### Zn2PCl (P3m1): setting the mean nearest-neighbour distance by biaxial strain in the (0001) plane

For Zn2PCl (P3m1), we search for the biaxial strain in the (0001) plane that gives a mean nearest-neighbour distance of 2.355 Å, with a tolerance of 0.001 Å. The calculations use SevenNet-l3i5+D3(BJ) in SevenNet. The available settings are 0, +1, +2 and +3 %. Nothing in between can be computed.

The first setting is 0 %, which gives 2.345 Å. We know that stretching a crystal usually moves its atoms apart. With the current value too low, that points towards +2 %, and the run there gives 2.362 Å. A linear estimate from the last two runs points to about +1.2 %. We take +1 %, the closest available setting, and get 2.354 Å. That is close enough to 2.355 Å, and the search ends after three runs.